# Selection of a crystal with a given minimum direct gap from a set of crystals that contain silicon

Calculations with TASK in GPAW are used to find, among 11 crystals that contain silicon, a crystal whose minimum direct gap equals 5.2 eV to within 0.2 eV. Only one candidate is calculated at a time. Structural relaxation was carried out with r2SCAN before the calculations reported here.

Known values of the mean atomic mass are collected for every candidate in the table below.

```json
[
  {"candidate": "TiSiO4", "structure": "F-43m", "mean atomic mass (u)": 23.3},
  {"candidate": "Si3Ge", "structure": "P3m1", "mean atomic mass (u)": 39.2},
  {"candidate": "Si2GeSn", "structure": "Pmm2", "mean atomic mass (u)": 61.9},
  {"candidate": "Zn2SiGeSb4", "structure": "I-4", "mean atomic mass (u)": 89.8},
  {"candidate": "GaCuSiSe4", "structure": "I-4", "mean atomic mass (u)": 68.2},
  {"candidate": "Si7Ge5", "structure": "P3m1", "mean atomic mass (u)": 46.6},
  {"candidate": "SiSn2", "structure": "P3m1", "mean atomic mass (u)": 88.5},
  {"candidate": "Sc2Si2O7", "structure": "C2/m", "mean atomic mass (u)": 23.5},
  {"candidate": "SiGeO4", "structure": "Cmmm", "mean atomic mass (u)": 27.5},
  {"candidate": "ZrSiC2", "structure": "P3m1", "mean atomic mass (u)": 35.8},
  {"candidate": "Si7Sn", "structure": "Amm2", "mean atomic mass (u)": 39.4}
]
```

Candidates were chosen with reference to earlier results for crystals that contain silicon, which show that a higher mean atomic mass mostly goes with a smaller minimum direct gap.

For Si3Ge, the first candidate, the minimum direct gap is calculated to be 1.4 eV. This result is too low, so a crystal with a lower mean atomic mass is taken next: TiSiO4, with a mean atomic mass of 23.3 u. It gives 5.2 eV. This is within the tolerance of the target, 5.2 eV, and this crystal is therefore identified as the one sought. The search ended after two runs.